Target: a band gap of 0.93 eV for SnS2 (Fd-3m), with a tolerance of 0.01 eV. We vary the pressure and calculate each case with PBEsol in VASP 6.6.1. The settings we can actually compute are 0, 1, 2 and 3 GPa, and no others.

The first run, at 0 GPa, gives 1.06 eV.

The first run used an end of the available range and gave a value above the target. Only settings on one side remain, so 1 GPa is run next. It gives 1.01 eV.

A straight line through the last two runs reaches the target at about 2.6 GPa. The nearest available setting is 3 GPa, and it gives 0.89 eV.

Fit a straight line to the last two results and the target lands at roughly 2.3 GPa. At 2 GPa, the nearest setting, we get 0.95 eV.

So the search ends without a match. 2 GPa and 3 GPa are adjacent settings that bracket 0.93 eV, but neither is close enough. Of the two, 2 GPa is closer, giving 0.95 eV. A linear estimate puts the crossing at about 2.3 GPa.